The question here is at which biaxial strain in the (100) plane the minimum direct gap of Ga3In2As2P3 (Cm) reaches 1.25 eV, within 0.01 eV. We'll answer it with HSE06@PBE calculations in GPAW. The geometries come from an earlier relaxation with PBE. We can only run it at -2.25, -1.5, -0.75 and 0 %, so those are the settings to pick from.

At 0 %, the result is 1.15 eV. Too low on the first try, and that was at the end of the range, so there is nothing further in that direction. We go to −1.5 %, which comes out at 1.25 eV. That lands inside the tolerance around the target of 1.25 eV, so we stop.